Target density for MnGa4 (Im-3m): search over strain along [111] under uniaxial stress

At which strain along [111] under uniaxial stress does the density of MnGa4 (Im-3m) reach 6.209 g/cm³, within 0.010 g/cm³? We answer this with PBE calculations in GPAW. Calculations can be done at -3, -1.5, 0, +1.5 and +3 % only, which sets the resolution of the answer.

At 0 %, the first result is 6.260 g/cm³. The value so far is too high. Since stretching a crystal usually lowers its density, the next run moves to +3 %. It gives 6.154 g/cm³. From the last two runs, a linear estimate gives +1.4 %. At +1.5 %, the closest available setting, the result is 6.207 g/cm³. This is within the tolerance, so the search stops here.